Question: which biaxial strain in the (001) plane gives Hf5NbN6 (C2/m) a strain normal to the plane of -0.60 %, to within 0.10 %? Runs with VASP at the PBE level settle it. We can run at -1.5, -0.75, +0.75 and +1.5 % and at no other setting.

First result: 0.61 %, at -0.75 %.

The current value is too high. A crystal that is stretched in a plane usually gets thinner across it, so +0.75 % is the next choice, and it gives -0.59 %. The result is within tolerance, which ends the search after two runs.